To find which of 15 crystals that contain antimony has a transverse speed of sound of 2.439 km/s within 0.060 km/s, candidates are calculated singly with PET-OMat-S in UPET 0.3.1.

For each candidate, the mean nearest-neighbour distance is known from earlier calculations:

```
candidate       structure  mean nearest-neighbour distance (Å)
GaIn2BSb4             R3m                                2.597
Al2B3Sb5              R3m                                2.391
Al2GaSb2As             Pm                                2.582
GaIn2SbAs2          I-4m2                                2.647
AlGaInSb3            Pmm2                                2.733
AlGa4InSb6             Cm                                2.703
Ag2AuSb              P3m1                                2.936
In6Sb5P             P-4m2                                2.811
Mg2Cu2SnSb         Pmn2_1                                2.687
Nb6BiSb              Pm-3                                2.727
Co3Cu3Sb2            Amm2                                2.556
TbNiSb       half-Heusler                                2.757
InNi2Sb            P4/mmm                                2.767
AlGa4Sb3As2           R3m                                2.571
Al2SbAs            Pmn2_1                                2.532
```

Earlier results for crystals that contain antimony show that those with a larger mean nearest-neighbour distance mostly have a lower transverse speed of sound. This trend guided the choice of candidates.

GaIn2BSb4 comes first and gives a transverse speed of sound of 1.932 km/s. This is too low, so a crystal with a smaller mean nearest-neighbour distance is next: Al2SbAs, at 2.532 Å. It gives 2.939 km/s. A straight line through the last two results puts the target at a mean nearest-neighbour distance of about 2.564 Å. AlGa4Sb3As2 comes nearest among those left, at 2.571 Å, and gives 2.472 km/s. The search ends with this crystal, which meets the target of 2.439 km/s after three runs.